The density of crystals of space group Immm and the search for a wanted value

We seek, among 12 crystals of space group Immm, a crystal with a density of 5.380 g/cm³ to within 0.300 g/cm³. Each candidate is calculated in turn with r2SCAN, using the unnamed plane-wave code. For guidance we have the mean atomic mass of each candidate, which is known in advance and given in the following table.

| candidate | mean atomic mass (u) |
|---|---|
| Sc2AlSi2 | 34.6 |
| InBi | 161.9 |
| Mg2ZnO3 | 27.0 |
| Ta2VC3 | 74.8 |
| Cd3Se2S | 87.9 |
| NbPS | 52.0 |
| HfV3O8 | 38.3 |
| Rh2Ru | 102.3 |
| LiC | 9.5 |
| Si3SnO8 | 27.6 |
| Zr4GeO10 | 39.8 |
| NaLiCu2O2 | 31.5 |

In earlier results for crystals of space group Immm, the mean atomic mass and the density have mostly risen together, so that a higher mean atomic mass points to a higher density. This serves as a guide for the search.

Taking Zr4GeO10 as the first candidate, we obtain a density of 6.229 g/cm³. As the last result is too high, we move to Si3SnO8, whose mean atomic mass is lower at 27.6 u, and obtain 5.172 g/cm³. With this value inside the tolerance, the crystal in question has been found.